Target: a maximum zone-centre phonon frequency without LO shift of 652.4 cm⁻¹, within 20.0 cm⁻¹. Candidates: 13 crystals that contain nitrogen. Method: rev-vdW-DF2 in CP2K 2026.2, one calculation at a time. Each candidate has a known bulk modulus from earlier work. The values are these:

```
candidate         bulk modulus (GPa)
LiCSN (R3m)                     17.2
YAlN2 (R-3m)                   185.9
ScInN2 (P3m1)                  132.5
Sn3N4 (I-43d)                   94.5
ScInN2 (R-3m)                  184.9
YAl2InN4 (P-42m)               147.3
ScGaN2 (R-3m)                  204.3
InBSbN (P3m1)                   83.1
TaNbN (P4/nmm)                 263.4
YSc2N3 (Immm)                  189.1
Au3N (ReO3 type)               106.6
HfN (rock salt)                277.9
ScN (rock salt)                205.4
```

In crystals that contain nitrogen, the maximum zone-centre phonon frequency without LO shift is mostly lower where the bulk modulus is higher. Earlier results show this, and we use it to choose. Start with ScInN2 (R-3m). Result: 575.0 cm⁻¹. Since the result is too low, the next candidate has a lower bulk modulus. This is YAl2InN4, with 147.3 GPa. Its result: 652.1 cm⁻¹. That is close enough to 652.4 cm⁻¹. This crystal is the answer.